## Finding a target minimum direct gap in crystals that contain nitrogen

Among 8 crystals that contain nitrogen, we look for a minimum direct gap of 0.7 eV within 0.1 eV. Candidates are run one after another, with rev-vdW-DF2 in VASP. The structures were relaxed beforehand with LDA.

Known values of the mean atomic mass for the candidates:

| candidate | mean atomic mass (u) |
|---|---|
| Sc3In2N5 (Immm) | 43.45 |
| Ge3N4 (Fd-3m) | 39.13 |
| Zr3N4 (Fd-3m) | 47.10 |
| HfSi5N8 (I-4) | 30.78 |
| Si5GeN8 (I-4) | 23.22 |
| Hf3N4 (Fd-3m) | 84.50 |
| ZrSi5N8 (I-4) | 24.55 |
| TiSi5N8 (I-4) | 21.45 |

Earlier results for crystals that contain nitrogen show that a higher mean atomic mass mostly goes with a smaller minimum direct gap. This guides the choice.

We start with Ge3N4, which gives 2.3 eV.

Since the result is too high, the next candidate has a higher mean atomic mass: Zr3N4, at 47.10 u, giving 0.7 eV.

This is the crystal we wanted. We stop here.